Search for a target minimum direct gap among crystals of space group P4mm

Which of 14 crystals of space group P4mm has a minimum direct gap of 1.059 eV, within 0.060 eV? To answer this, the minimum direct gap is computed with rev-vdW-DF2, using Quantum ESPRESSO, for one candidate at a time.

The following table summarizes the mean nearest-neighbour distance of the candidates, as obtained in earlier calculations.

| candidate | mean nearest-neighbour distance (Å) |
|---|---|
| MgSn5O6 | 2.18 |
| LiBiO2 | 2.06 |
| ZnSn2O3 | 2.13 |
| PbSnS2 | 2.78 |
| LiPO2 | 1.85 |
| GeSnS2 | 2.61 |
| MgSnS2 | 2.55 |
| CdSn5O6 | 2.23 |
| PbZrO3 | 2.15 |
| PbTiO3 | 2.00 |
| LiSbO2 | 2.00 |
| LiAsO2 | 1.93 |
| SnPbO3 | 2.15 |
| Mg2CdPbO4 | 2.10 |

For crystals of space group P4mm, earlier results show a general trend: where the mean nearest-neighbour distance is larger, the minimum direct gap is mostly smaller. This trend guides the choice.

For the first candidate, LiAsO2, the calculated minimum direct gap is 1.707 eV. The value exceeds the target. The next choice is CdSn5O6, which has a larger mean nearest-neighbour distance of 2.23 Å, and the calculation gives 1.081 eV. This crystal meets the target of 1.059 eV within the tolerance, and the search ends after two runs.